Finding the pressure at which Sr2ZrSnO6 (Pmm2) has a given lattice parameter a

Exercise: at which pressure does the lattice parameter a of Sr2ZrSnO6 (Pmm2) reach 4.0446 Å, within 0.0050 Å? We answer this with calculations using PBEsol in VASP 6.6.1. Calculations are available only at 0, 4, 8 and 12 GPa.

The first setting is 12 GPa. The value there is 4.0141 Å. We have a value that is too low. It is known that pressure usually shortens the lattice parameters. This points to 4 GPa as the next setting. That run gives 4.0751 Å. The last two runs define a straight line. On it, the target lies at roughly 8.0 GPa. The closest setting we can use is 8 GPa, which gives 4.0444 Å. The result lies within the tolerance. We are done after three runs.